# Search among crystals that contain cadmium for a given effective electron mass

Search among 11 crystals that contain cadmium for an effective electron mass of 0.379 mₑ, within 0.010 mₑ. Each candidate is calculated separately with WC, using FLEUR. The structures used here are those relaxed with PBEsol. From earlier calculations, the band gap of every candidate is known. The values are:

```
candidate   structure  band gap (eV)
ZnCd2Te2Se      I-4m2           0.52
MgIn4CdO8       F-43m           1.41
BeCdSeS           R3m           1.82
CdF2         fluorite           2.96
Be5CdSe6         P3m1           1.41
KCdP           P4/nmm           0.57
CdPb3Te4         R-3m           0.30
CdS          wurtzite           1.06
Cd2SeS          P-4m2           0.65
Zn2Cd2SeS3       P3m1           0.68
ZnCdSeS           R3m           1.03
```

For crystals that contain cadmium, earlier results indicate that the effective electron mass is mostly larger where the band gap is larger. The choice of candidates follows this trend.

First candidate: MgIn4CdO8, with 0.201 mₑ.

To raise the result, CdF2 is taken next, with a larger band gap of 2.96 eV. It gives 0.374 mₑ.

This is the crystal that was looked for. The search took two runs.